## Searching crystals that contain iron for a target formation energy

We search 10 crystals that contain iron for one with a formation energy of −1.0971 eV/atom to within 0.0400 eV/atom, running PBEsol calculations in the unnamed plane-wave code one candidate at a time.

We already have the mean atomic mass for all candidates, as listed below.

```
candidate	mean atomic mass (u)
FeRu2Sn3 (Imma)	102
Fe2SeO (Cmmm)	52
Fe3Ni5Pt8 (Amm2)	126
Ba2Al3FeO8 (P3)	39
MnFe2Co (P4mm)	56
Fe2Ir7 (P-31m)	162
FeCo2Ni4 (R-3m)	58
CaFe2P2 (I4/mmm)	43
FeCoNi6 (Cmmm)	58
Fe6Ge2B (P-62m)	55
```

Earlier results for crystals that contain iron show that those with a higher mean atomic mass mostly have a higher formation energy. We use this to guide the choice. The first candidate is Fe2SeO, with a formation energy of −0.4890 eV/atom. With the result above the target, the next choice is Ba2Al3FeO8, which has a lower mean atomic mass of 39 u. Its result is −2.7289 eV/atom. A linear estimate from the last two results points to a mean atomic mass near 48 u. Among those left, CaFe2P2 is closest with 43 u, and its result is −0.9666 eV/atom. After three runs, the search ends without a match. Judging by the results so far and the rule that guided the search, the crystal we want should have a mean atomic mass between 39 u and 43 u, but none of the untried candidates falls in that range. The closest result came from CaFe2P2, at −0.9666 eV/atom.